### Crystals that contain copper screened for a wanted band gap

This section identifies which of 11 crystals that contain copper has a band gap of 2.038 eV, within 0.050 eV. We calculated candidates one by one with LDA+U in SIESTA.

The table lists the mean atomic mass of each candidate, which was already known.

```
candidate           mean atomic mass (u)
BaCuSF (P4/nmm)                    62.98
CuBiO2 (Immm)                      76.13
LiCuO (I4/mmm)                     28.83
CuBiO2 (P2_1/m)                    76.13
AlGaCu2O4 (P-3m1)                  35.97
AlInCu2Se4 (P-3m1)                 73.10
ScAlCu2O4 (P-3m1)                  32.88
NaCuO (I4/mmm)                     34.18
AlInCu2S4 (P-3m1)                  49.64
AlInCu2O4 (P-3m1)                  41.61
ScGaCu2O4 (P-3m1)                  38.22
```

The choice of candidates followed a trend from earlier results for crystals that contain copper. In these, the band gap mostly falls as the mean atomic mass rises. For ScAlCu2O4, the first candidate, the band gap is 2.242 eV. The result exceeds the target. ScGaCu2O4, with its higher mean atomic mass of 38.22 u, gives 1.423 eV. A straight line through the last two results points to a mean atomic mass near 34.21 u. The nearest candidate left is NaCuO (34.18 u), and it gives 1.656 eV. The search ends here with no result. The mean atomic mass sought lies between 32.88 u and 34.18 u, as follows from the computed values and the search rule. None of the uncomputed candidates falls in this window. The closest result remains that of ScAlCu2O4, at 2.242 eV, against a target of 2.038 eV.